## Tuning the strain normal to the plane of Ba2CaMoO6 (Fm-3m) by biaxial strain in the (001) plane

This brief looks for the biaxial strain in the (001) plane at which Ba2CaMoO6 (Fm-3m) has a strain normal to the plane of -0.70 %, to within 0.20 %. The calculations use SCAN and are run with VASP. For reference, the available settings are -3, -1.5, +1.5 and +3 %, and no others.

We begin at -1.5 %, which gives 0.80 %.

It is known that a crystal that is stretched in a plane usually gets thinner across it. With the current value too high, the next setting to try is +1.5 %, which yields -0.75 %.

The value is now close enough to -0.70 %, and the search ends after two runs.